Search over pressure for a set mean nearest-neighbour distance of AlGa2AsN4 (P-4m2)

Question: at which pressure does the mean nearest-neighbour distance of AlGa2AsN4 (P-4m2) reach 1.931 Å, within 0.002 Å? Calculations with LDA in the unnamed plane-wave code are used to find out. Runs can be done only at 0, 3, 6, 9 and 12 GPa.

Run 1, at 0 GPa, yields 1.941 Å. So far the value is too high. Known from physics: pressure usually brings the atoms closer together. Next run uses 3 GPa and gives 1.931 Å. This meets the target of 1.931 Å. Search ends.